The 10 crystals of space group Imm2 that contain carbon are searched for a density of states near the Fermi level of 0.26 states/eV per atom, within 0.01 states/eV per atom, by calculating one candidate at a time with LDA in SIESTA. Geometries come from a prior relaxation with PBEsol.

Known mean atomic mass of the candidates:

| candidate | mean atomic mass (u) |
|---|---|
| TiTaVC3 | 52.63 |
| Zr4HfCN4 | 61.14 |
| Si9C | 26.48 |
| TiTaWC3 | 74.78 |
| TiTaNbC3 | 59.63 |
| TiTaSiC3 | 48.82 |
| Si3GeC2 | 30.15 |
| Si7C3 | 23.26 |
| Ti2SiC | 33.96 |
| TaNbVC3 | 60.14 |

In earlier results for crystals of space group Imm2 that contain carbon, the density of states near the Fermi level is mostly higher where the mean atomic mass is higher. Candidates are chosen accordingly. The first candidate is TiTaVC3, with a density of states near the Fermi level of 0.38 states/eV per atom. Too high. Next is TiTaSiC3, whose mean atomic mass is lower at 48.82 u, giving 0.27 states/eV per atom. The value falls inside the tolerance, so the search stops with this crystal.